**Finding a crystal with the wanted effective electron mass among crystals that contain gallium**

This page follows a search among 15 crystals that contain gallium for an effective electron mass of 0.135 mₑ, within 0.010 mₑ. Each candidate gets its own PBE+D3(BJ) calculation in GPAW 26.7.0. Earlier calculations give the minimum direct gap for every candidate, as the following table shows.

```json
[
  {"candidate": "Ga5InSe4S2", "structure": "Cm", "minimum direct gap (eV)": 0.898},
  {"candidate": "GaIn5Se5S", "structure": "Cm", "minimum direct gap (eV)": 0.468},
  {"candidate": "Ga6In6TeSe9S2", "structure": "P31m", "minimum direct gap (eV)": 0.571},
  {"candidate": "GaS", "structure": "R-3m", "minimum direct gap (eV)": 1.433},
  {"candidate": "GaAgBr4", "structure": "C2/m", "minimum direct gap (eV)": 1.203},
  {"candidate": "Ga7InSe7S", "structure": "P3m1", "minimum direct gap (eV)": 0.777},
  {"candidate": "GaInTeSe", "structure": "R3m", "minimum direct gap (eV)": 0.389},
  {"candidate": "Ga4TeSe3", "structure": "Cm", "minimum direct gap (eV)": 0.562},
  {"candidate": "GaInS2", "structure": "R3m", "minimum direct gap (eV)": 0.946},
  {"candidate": "Al2GaIn9Te3Se9", "structure": "P31m", "minimum direct gap (eV)": 0.516},
  {"candidate": "AlGaO3", "structure": "Pmn2_1", "minimum direct gap (eV)": 2.205},
  {"candidate": "GaN", "structure": "zinc blende", "minimum direct gap (eV)": 1.551},
  {"candidate": "AlGa2As3", "structure": "P3m1", "minimum direct gap (eV)": 0.754},
  {"candidate": "Al3Ga5Se6S2", "structure": "P3m1", "minimum direct gap (eV)": 1.057},
  {"candidate": "Ga8TeSe7", "structure": "P3m1", "minimum direct gap (eV)": 0.565}
]
```

The choice of candidates follows earlier results for crystals that contain gallium, in which those with a larger minimum direct gap mostly show a larger effective electron mass.

We start with GaIn5Se5S, which gives 0.087 mₑ. This is too low, so we move to a crystal with a larger minimum direct gap: Ga8TeSe7, with 0.565 eV. It gives 0.099 mₑ. The result is too low. Next comes AlGa2As3, whose minimum direct gap is larger at 0.754 eV, and it yields 0.050 mₑ. AlGa2As3 moves the result away from the target, which shows the limits of the minimum direct gap as a guide. Since the value is too low, we try Al3Ga5Se6S2, which has a larger minimum direct gap (1.057 eV). It gives 0.609 mₑ. Fitting a straight line to the last two results gives about 0.800 eV for the minimum direct gap. The closest candidate left is Ga7InSe7S (0.777 eV), which yields 0.113 mₑ. From the last two points, a straight line gave about 0.789 eV for the minimum direct gap at the target. Ga5InSe4S2, with 0.898 eV, was nearest among those left and gave 0.128 mₑ. That makes this crystal the one we want, and we stop here.